This entry records a search over biaxial strain in the (0001) plane for SiO2 (P3_121). The target is a volume per atom of 13.252 Å³, within 0.030 Å³, and each run is a PBE calculation in VASP 6.6.1. The available runs cover -2.4, -1.6, -0.8 and 0 % and nothing in between.

At 0 % the result is 13.430 Å³. At this point the value was too high, and it is known that stretching a crystal usually gives it more volume. Following that, I tried -1.6 %, which gave 13.042 Å³.

The linear estimate from the last two points is -0.73 %. I take -0.8 % as the nearest available setting. It gives 13.237 Å³. That is close enough, so no further runs were needed.